# The mean nearest-neighbour distance of AlBN2 (R3m) as a function of biaxial strain in the (11-20) plane

At which biaxial strain in the (11-20) plane does the mean nearest-neighbour distance of AlBN2 (R3m) come to 1.613 Å, within 0.002 Å? We answer this with calculations using PET-OMAD-S in UPET. The settings available for the runs were -3, -2, -1 and 0 %, and no others.

Our first run is at 0 %, and it comes out at 1.642 Å. The value so far is too high. Since stretching a crystal usually moves its atoms apart, the next setting should lie on the side that corrects this, so we try -2 %, which gives 1.614 Å. Since the result now agrees with the target within the tolerance, no further runs are needed.